## Screening crystals that contain indium for a chosen maximum zone-centre phonon frequency without LO shift

Among 15 crystals that contain indium, I searched for one with a maximum zone-centre phonon frequency without LO shift within 20.0 cm⁻¹ of 609.4 cm⁻¹, calculating the candidates one at a time with SevenNet-0 in SevenNet 0.13.0. I start from the volumes per atom obtained in earlier calculations, which the table below gives for each candidate.

| candidate | volume per atom (Å³) |
|---|---|
| LiIn2Ru (Heusler) | 17.483 |
| AlInO3 (P6_3/mmc) | 11.262 |
| AlGa3In2P6 (P3m1) | 22.593 |
| Lu3InO6 (Pm) | 14.119 |
| In6Sb2AsP3 (Cm) | 30.175 |
| Sc6InN7 (C2/m) | 11.634 |
| YSc2In2N5 (Imm2) | 12.818 |
| Ga2InAs3 (Imm2) | 25.641 |
| LaInAg2Se2O2 (P4mm) | 19.496 |
| GaInS2 (I222) | 23.924 |
| InNiAg (P3m1) | 16.478 |
| InAu2Sb (P-6m2) | 23.779 |
| InCuF4 (Cmmm) | 14.665 |
| AlIn4As5 (I-4) | 28.305 |
| ScInCdO4 (R3m) | 14.210 |

For crystals that contain indium, earlier results indicate that a larger volume per atom mostly goes with a smaller value of maximum zone-centre phonon frequency without LO shift, and I chose the candidates with this in mind.

1. The first candidate is In6Sb2AsP3, and its maximum zone-centre phonon frequency without LO shift comes out as 286.5 cm⁻¹.
2. That is too low, so I turned next to a crystal with a smaller volume per atom: LaInAg2Se2O2, whose volume per atom is 19.496 Å³. It gives 407.8 cm⁻¹.
3. The result lies below the target, so the next candidate was YSc2In2N5, with a smaller volume per atom of 12.818 Å³. Its result is 538.4 cm⁻¹.
4. Too low, so I looked for a smaller volume per atom and took AlInO3 (11.262 Å³). The result is 713.6 cm⁻¹.
5. A straight line through the last two results puts the target at a volume per atom of about 12.187 Å³. Of the remaining candidates, Sc6InN7 comes closest (11.634 Å³), and it gives 616.7 cm⁻¹.

So this is the crystal that the search was meant to find, reached after five runs.